**Finding the shear strain between [100] and [010] that gives P4S5 (P2_1/m) a target minimum direct gap**

The target here is a minimum direct gap of 2.68 eV for P4S5 (P2_1/m), accepted within 0.01 eV. Runs at different values of the shear strain between [100] and [010] are calculated with LAK in VASP until one meets it. Before these calculations, the structures had been relaxed with a different method, r2SCAN+D3(BJ). Only the settings 0, +1.8, +3.6 and +5.4 % can be computed.

The starting point is 0 %, and the result there is 2.79 eV.

With the first run at the edge of the available settings already too high, the search can only continue in one direction. It proceeds to +1.8 %, where the result is 2.75 eV.

A straight line through the last two runs reaches the target at about +4.9 %. The nearest available setting is +5.4 %, which gives 2.68 eV.

That is close enough to the target of 2.68 eV, and the search stops after three runs.